# Screening of crystals that contain tin for a wanted elastic constant C13

Among 13 crystals that contain tin, one with an elastic constant C13 of 29.03 GPa, within 5.00 GPa, is sought. The elastic constant C13 is calculated for one candidate after another with MACE-MPA-0+D3(BJ) in MACE. For each candidate, the mean nearest-neighbour distance from earlier calculations is shown in the table.

```
candidate      structure  mean nearest-neighbour distance (Å)
Sn2SeS3             P3m1                                 2.60
MgSc2SnO6          P-6m2                                 2.01
Sn4SeS7             P3m1                                 2.58
TiSn3Se5S3          P3m1                                 2.61
Zn4SiGeSn2O12         R3                                 1.91
MoSnS4             P-6m2                                 2.51
ZnSn3O4             P4mm                                 2.16
Sn4TeS7             P3m1                                 2.60
TiSnSeS3            P3m1                                 2.52
Si4SnC5            I-4m2                                 1.92
Sn5SeS9             P3m1                                 2.58
MgSn3O4             I4mm                                 2.09
Sr2HfSnO6           P4/m                                 2.18
```

Earlier results for crystals that contain tin indicate that a larger mean nearest-neighbour distance mostly comes with a lower elastic constant C13, and the candidates are chosen with this in mind.

The search starts with Sr2HfSnO6, giving 91.84 GPa.

This is too high, so a crystal with a larger mean nearest-neighbour distance is taken next: TiSnSeS3, with 2.52 Å. It gives 7.41 GPa.

A straight line through the last two results places the target at a mean nearest-neighbour distance of about 2.43 Å. Of the remaining candidates, MoSnS4 comes nearest (2.51 Å) and gives 7.99 GPa.

From the results so far and the rule that guided the search, the wanted crystal is expected to have a mean nearest-neighbour distance between 2.18 Å and 2.51 Å. No untried candidate falls in this range, so the search is ended here. The closest result was obtained for MoSnS4, with 7.99 GPa.